Problem: among 10 crystals of space group Cmmm, find one with a maximum zone-centre phonon frequency without LO shift within 20 cm⁻¹ of 310 cm⁻¹. Method: WC, in SIESTA, calculating one candidate after another.

The table below lists the candidates with their mean atomic mass, which is already known.

```
candidate  mean atomic mass (u)
NbSi                         60
Cd2PbS3                      88
Na2YTe2F                     68
Ta3Nb                       159
ZrSiO4                       31
LiAg2Br3                     77
HfSnO4                       60
W2MoSe9                      98
WMo                         140
YTaO4                        56
```

Earlier calculations on crystals of space group Cmmm show that the maximum zone-centre phonon frequency without LO shift mostly decreases as the mean atomic mass increases. This rule, which we apply only to crystals of space group Cmmm, guides the choice. For the first candidate, Ta3Nb, we obtain a maximum zone-centre phonon frequency without LO shift of 165 cm⁻¹. Too low. We therefore choose WMo, whose mean atomic mass is lower (140 u), and find 254 cm⁻¹. The result is below the target. The next candidate should have a lower mean atomic mass, so we take W2MoSe9 (98 u) and obtain 267 cm⁻¹. The value falls short, which points to a crystal with a lower mean atomic mass. For Cd2PbS3 (mean atomic mass 88 u) the calculation yields 303 cm⁻¹. This is the crystal we were looking for, so the search ends after four runs.